## Energy above the undeformed crystal of Pd (fcc) as a function of biaxial strain in the plane normal to [001]

Runs with r2SCAN in the unnamed code are used to find the biaxial strain in the plane normal to [001] at which Pd (fcc) reaches an energy above the undeformed crystal of 3.9 meV/atom. A deviation of up to 0.4 meV/atom is accepted. The runs are limited to +0.5, +1, +2 and +3 %.

A run at +0.5 % comes first. It gives 0.3 meV/atom. The value so far is too low. We know that the energy rises as the crystal is deformed further. This points to +2 % as the next setting. It gives 3.9 meV/atom. This result meets the target. The search stops after two runs.